### A crystal with a given density of states near the Fermi level among crystals of space group P4/mmm

We search 8 crystals of space group P4/mmm for a density of states near the Fermi level of 0.18 states/eV per atom, allowing 0.03 states/eV per atom. One candidate at a time is calculated with LDA in ABINIT 10.8.3.

Earlier calculations give the mean nearest-neighbour distance of each candidate:

```
candidate	mean nearest-neighbour distance (Å)
AlPt5P	2.51
TiVC2	2.08
HfTiC2	2.21
TaAl3	2.75
TaNbRu2	2.68
TiAl	2.76
InPt5P	2.51
AgRu3	2.63
```

For crystals of space group P4/mmm, earlier results link mean nearest-neighbour distance and density of states near the Fermi level: where the mean nearest-neighbour distance is larger, the density of states near the Fermi level is mostly higher. This trend guides the choice.

The first candidate is TaNbRu2, with a density of states near the Fermi level of 0.83 states/eV per atom.

The value exceeds the target. A crystal with a smaller mean nearest-neighbour distance is next, HfTiC2 with 2.21 Å, and it gives 0.15 states/eV per atom.

This is the crystal sought. It was found after two runs.